This section searches for the strain along [11-20] under uniaxial stress that gives MgSe (wurtzite) a volume per atom of 26.373 Å³, with a tolerance of 0.010 Å³. All runs use MN15, as implemented in VASP 6.6.1. Calculations are available only at -2.25, -1.5, -0.75 and 0 %.

We start at 0 %, which gives 26.487 Å³.
So far the value is too high. The next setting, -0.75 %, is chosen on the side indicated by the fact that stretching a crystal usually gives it more volume, and it gives 26.430 Å³.
From a linear estimate through the last two points, the target lies at about -1.50 %. The run at the nearest available setting, -1.5 %, gives 26.373 Å³.
With this result inside the tolerance, the search is complete after three runs.